For WSi2 (I4/mmm), we seek the biaxial strain in the (001) plane giving an electron mean free path at 300 K of 39.85 nm, with a tolerance of 0.30 nm, from PBEsol calculations carried out in the unnamed plane-wave code. Calculations are available only at -2.25, -1.5, -0.75 and 0 %.

The calculation at −1.5 %, the starting point, gives 43.14 nm. The value is too high. One run cannot indicate the direction, so we add a second run at −0.75 %, which gives 45.64 nm.

The linear estimate from the last two runs places the target near −2.49 %. We run at −2.25 %, the closest available setting, and obtain 40.05 nm. The result meets the target of 39.85 nm within the tolerance, ending the search after three runs.